Among 8 films that contain nitrogen, the aim was to find one with an ionisation energy of 5.56 eV within 0.07 eV. The ionisation energy was calculated for one candidate at a time with r2SCAN in the unnamed code. All crystal structures had been relaxed with PBE before these calculations.

The band gap of each candidate, known from earlier calculations, is listed below.

```
candidate,crystal structure,film,band gap (eV)
AlGaPN(11-20),R3m,8.7 Å,0.40
ZnSnN2(100),Pca2_1,5.9 Å,0.60
In5As4N(11-20),R3m,8.5 Å,0.79
AlWMo2N4(010),Cm,6.2 Å,0.24
Sc3Al2N5(010),Immm,4.4 Å,1.65
GaIn3N4(010),Cm,3.5 Å,1.42
Al5InN6(10-10),P31m,4.8 Å,2.10
Ga2AsN(11-20),R3m,3.6 Å,2.27
```

Candidates were selected using the trend found earlier for films that contain nitrogen: a larger band gap mostly came with a higher ionisation energy.

The search began with AlGaPN(11-20), which gave 4.82 eV. The value was below the target. A crystal with a larger band gap, GaIn3N4(010) at 1.42 eV, was calculated next and yielded 5.55 eV. This value agreed with the target of 5.56 eV within the tolerance, and the crystal was taken as the one sought.